# Adjusting pressure to reach a chosen lattice parameter a for ZnSnO2 (P4mm)

For ZnSnO2 (P4mm), at which pressure does the lattice parameter a come to 3.8851 Å within 0.0020 Å? This is settled by rVV10 calculations in the unnamed plane-wave code. Only 0, 1.5, 3, 4.5 and 6 GPa are on offer as run settings.

Starting at 1.5 GPa, the result is 3.9061 Å. Because pressure usually shortens the lattice parameters, and the current value is too high, 3 GPa is the setting to try next. It gives 3.8953 Å. The last two runs, joined by a straight line, point to roughly 4.4 GPa. Running at 4.5 GPa, the nearest available, gives 3.8851 Å. That is within the tolerance of the target, so the search stops here after three runs.